Matching a set work function among films that contain germanium

The question is which of 11 films that contain germanium reaches a work function of 4.741 eV, within 0.030 eV. Candidates are calculated one after another using r2SCAN in VASP.

Each candidate and its mean nearest-neighbour distance, computed earlier:

| candidate | crystal structure | film | mean nearest-neighbour distance (Å) |
|---|---|---|---|
| LaPd2Ge2(100) | I4/mmm | 6.5 Å | 2.6181 |
| NiRuSiGe(010) | Pmn2_1 | 11.0 Å | 2.3541 |
| W2MoSi4Ge2(010) | C2/m | 9.1 Å | 2.5449 |
| Si3Ge4C(11-20) | P3m1 | 5.6 Å | 2.2231 |
| NiPdSiGe(010) | Pmc2_1 | 11.8 Å | 2.3575 |
| HfTiSiGe(010) | P2_1/m | 3.7 Å | 2.5804 |
| NiPtGe2(100) | Pmn2_1 | 7.2 Å | 2.3827 |
| Ta3Si5Ge(001) | C2 | 6.6 Å | 2.5910 |
| TiGe2(001) | Fddd | 13.1 Å | 2.6140 |
| Si2GeC5(010) | Cm | 7.5 Å | 1.6767 |
| In2Ge(110) | antifluorite | 7.2 Å | 2.9138 |

Guide for the choice: in earlier results for films that contain germanium, mean nearest-neighbour distance and work function mostly move in opposite directions, a larger mean nearest-neighbour distance with a smaller work function. First candidate: Ta3Si5Ge(001), with a work function of 4.241 eV. That is below the target, so the next candidate should have a smaller mean nearest-neighbour distance: NiRuSiGe(010), whose mean nearest-neighbour distance is 2.3541 Å. It gives 4.541 eV. A straight line through the last two results puts the target at a mean nearest-neighbour distance of about 2.1962 Å. Of those left, Si3Ge4C(11-20) comes nearest (2.2231 Å) and gives 4.845 eV. Search closed without a match. The results so far and the search rule put the wanted mean nearest-neighbour distance between 2.2231 Å and 2.3541 Å, but no untried candidate falls in that range. Closest: Si3Ge4C(11-20), at 4.845 eV.